This entry finds the strain along [010] under uniaxial stress at which the uniaxial stress of ReW3 (Immm) reaches -6.899 GPa, within 0.700 GPa. Calculations with r2SCAN in GPAW 26.7.0 supply each value. Runs are possible at -1.6, -0.8, +0.8 and +1.6 % only.

At -0.8 %, the first calculation gives -3.336 GPa. The value so far is too high. Since more stretching needs more tensile stress, the search moves to -1.6 %, which gives -6.634 GPa. This result is close enough to -6.899 GPa, and the search ends after two runs.